In this exercise we ask at which pressure the lattice parameter a of Zr2Nb3C2N3 (R3m) reaches 3.1577 Å, within 0.0020 Å. We answer it with CHGNet 0.3.0 calculations in the chgnet package. Only the settings 0, 3, 6 and 12 GPa are open to us, so we work with these.

We start at 0 GPa. The result is 3.2048 Å. The value so far is too high. Since pressure usually shortens the lattice parameters, the next setting should be 3 GPa. It gives 3.1899 Å. A linear estimate from the last two runs puts the target at roughly 9.5 GPa. The nearest setting we can use is 12 GPa, which gives 3.1576 Å. This meets the target of 3.1577 Å within the tolerance, which took three runs in all.